We searched 13 crystals that contain magnesium for a longitudinal speed of sound of 3.55 km/s (tolerance 0.10 km/s), calculating one candidate after another with SevenNet-0 in SevenNet 0.13.0.

Each candidate's mean atomic mass, already known, is given below.

| candidate | structure | mean atomic mass (u) |
|---|---|---|
| MgTe | zinc blende | 76.0 |
| Mg2TaN3 | C2/m | 45.3 |
| MgZnGa4O8 | F-43m | 35.5 |
| MgAlInO4 | R3m | 32.9 |
| Mg2SiGeAs4 | I-4 | 56.1 |
| Mg2Ge2AsP3 | C2 | 45.2 |
| MgMoO4 | Cmcm | 30.7 |
| MgZn6CdS8 | P-42m | 49.1 |
| Mg2Zn3O5 | Imm2 | 32.5 |
| MgSn3 | Cmmm | 95.1 |
| MgCd4HgSe4S2 | Cm | 87.9 |
| Ca3MgSe4 | Pm-3m | 57.6 |
| LiMg2Cd3O8 | R3m | 37.2 |

For crystals that contain magnesium, earlier results show that a higher mean atomic mass mostly goes with a lower longitudinal speed of sound. The choice of candidate follows this. Starting with MgZn6CdS8, we obtain 5.16 km/s. The value is too high, so the next candidate, MgTe, has a higher mean atomic mass (76.0 u). It yields 3.74 km/s. Too high. A higher mean atomic mass should help, so MgCd4HgSe4S2 (87.9 u) comes next, giving 3.55 km/s. That identifies the crystal sought, and no further candidates are needed.